At which biaxial strain in its plane does the ionisation energy of PtSnTe4 (single layer) reach 5.05 eV, to within 0.01 eV? Calculations with RPBE in GPAW answer this. The choice is restricted to 0, +1.2, +2.4 and +3.6 %.

The search begins at 0 %, which gives 4.80 eV. +1.2 % comes next and gives 4.89 eV. The opening run, made at the end of the range, came out too low, which left only one direction to search. A straight line through the two latest points meets the target at roughly +3.3 %. Next is +3.6 %, the nearest available, giving 5.05 eV. This is close enough, and the search ends.

All runs described above, in the order they were made:

```
strain (%)  ionisation energy (eV)
0                             4.80
1.2                           4.89
3.6                           5.05
```